# Share of Se replaced by Te as a means of setting the mean nearest-neighbour distance of HfSeS (single layer)

This entry records the search for the share of Se replaced by Te at which the mean nearest-neighbour distance of HfSeS (single layer) reaches 2.5992 Å, within 0.0030 Å. Each run is a PBEsol calculation performed in the unnamed code. Calculations are available only at the following settings: 0, 25, 50, 75 and 100 %.

A first calculation at 100 % returns 2.6372 Å.

At the extreme setting used first, the value was too high. This leaves only the settings on one side to be tried. The run at 50 % gives 2.6001 Å. The search concludes after two runs: at 50 % the 2.5992 Å target is met, with 2.6001 Å.